To find where the band gap of Zn4CdSe2S3 (R3m) comes to 1.062 eV, within 0.060 eV, we vary the share of S replaced by Te and calculate each setting with r2SCAN in VASP 6.6.1. The structures come from an earlier relaxation with LDA. Each candidate setting must come from this list: 0, 16.7, 50, 83.3 and 100 %.

We start at 0 % and obtain 1.966 eV. The search starts at an extreme setting, and the value there is too high. That leaves only one direction to go. Setting 50 % comes next and yields 1.242 eV. We continue in the same direction to 100 % and obtain 0.738 eV. Fitting a straight line to the last two runs, we expect the target at about 68 %. The run at 83.3 %, the nearest setting, returns 1.076 eV. That meets the target of 1.062 eV within the tolerance, so no further runs are needed.